The aim is to find the biaxial strain in the (0001) plane at which the volume per atom of AlInP2 (R3m) reaches 23.18 Å³, within 0.07 Å³. Calculations with PET-OMat-S in UPET are used to answer this. Runs can be performed at -2, -1, 0, +1 and +2 %, and at no settings in between.

Starting from 0 %, the first result is 23.52 Å³. At this point the result is too high. It is known that stretching a crystal usually gives it more volume. This points the search toward −1 %, where the value is 23.18 Å³. Since this falls within the tolerance, the search is finished.